### Finding the share of Ge replaced by Si at which TiVGe2 (Pmm2) reaches a target density

The density of TiVGe2 (Pmm2) depends on the share of Ge replaced by Si. Using PBEsol in GPAW, we search for the setting that brings it to 5.6 g/cm³, within 0.1 g/cm³. Only the settings 0, 25, 50, 75 and 100 % can be used in the calculations.

At 25 %, the calculation yields 6.3 g/cm³. Too high so far. To find out which way the value moves, we try 50 % and obtain 5.8 g/cm³. The value moved toward the target without reaching it. Continuing in the same direction, 75 % gives 5.2 g/cm³. The results for the neighbouring settings 50 % and 75 % enclose the target of 5.6 g/cm³, but both miss the tolerance. Of the two, 50 % is closer, at 5.8 g/cm³. A linear fit between them suggests that the target would be met at about 58 %.

All of the runs discussed so far are collected in the following table, in the order of execution.

```
share replaced (%)	density (g/cm³)
25	6.3
50	5.8
75	5.2
```